## Mg4GaCuO6 (P2/m): finding the pressure that gives the wanted density

Here we look for a pressure that brings the density of Mg4GaCuO6 (P2/m) to 4.78 g/cm³. The tolerance is 0.01 g/cm³. The runs use PBEsol in VASP 6.6.1. Keep the available settings in mind. They are 0, 2, 4 and 8 GPa, and nothing in between.

The first try is at 0 GPa, and it gives 4.71 g/cm³. The last value was too low. Since pressure raises the density, the right move is toward 4 GPa. The result there is 4.84 g/cm³. The linear estimate from the last two runs is about 2.2 GPa. The nearest setting is 2 GPa. There we get 4.78 g/cm³. This is close enough to the target of 4.78 g/cm³, and we stop after three runs.